Which biaxial strain in the (0001) plane gives BaMg2Sb2 (P-3m1) the wanted density

At which biaxial strain in the (0001) plane does the density of BaMg2Sb2 (P-3m1) reach 4.551 g/cm³, within 0.010 g/cm³? We answer this with PBEsol calculations in VASP. The calculations can be set up for the following settings and no others: -1.6, -0.8, 0, +0.8 and +1.6 %.

Starting at 0 % gives 4.506 g/cm³.

The value so far is too low. Since stretching a crystal usually lowers its density, the next run uses -0.8 %. It gives 4.555 g/cm³.

The result lies within the tolerance, and the target of 4.551 g/cm³ is met after two runs.